We search 10 crystals of space group Imm2 for one with a shear modulus of 14.28 GPa to within 2.00 GPa. Candidates are calculated one after another using r2SCAN in VASP. As a starting point, the table below gives the formation energy of each candidate, taken from earlier calculations.

```json
[
  {"candidate": "TaNbP2", "formation energy (eV/atom)": -1.0579},
  {"candidate": "Al3AsP2", "formation energy (eV/atom)": -0.7055},
  {"candidate": "Hg3SeS2", "formation energy (eV/atom)": -0.2069},
  {"candidate": "Ga3Sb2As", "formation energy (eV/atom)": -0.2869},
  {"candidate": "Ga3AsP2", "formation energy (eV/atom)": -0.4959},
  {"candidate": "Ga2InAs2P", "formation energy (eV/atom)": -0.4352},
  {"candidate": "In3SbAsP", "formation energy (eV/atom)": -0.2996},
  {"candidate": "In3AsP2", "formation energy (eV/atom)": -0.3749},
  {"candidate": "Al2InSb3", "formation energy (eV/atom)": -0.2506},
  {"candidate": "CdHg4Se5", "formation energy (eV/atom)": -0.3392}
]
```

The choice of the next candidate follows a tendency seen in earlier results for crystals of space group Imm2, where a higher formation energy mostly goes with a lower shear modulus.

For In3AsP2, the first candidate, the shear modulus comes out as 32.76 GPa. The value exceeds the target, so we turn to a higher formation energy and calculate Hg3SeS2 (-0.2069 eV/atom), which yields 13.95 GPa. With this result, the crystal sought has been found, after two runs in total.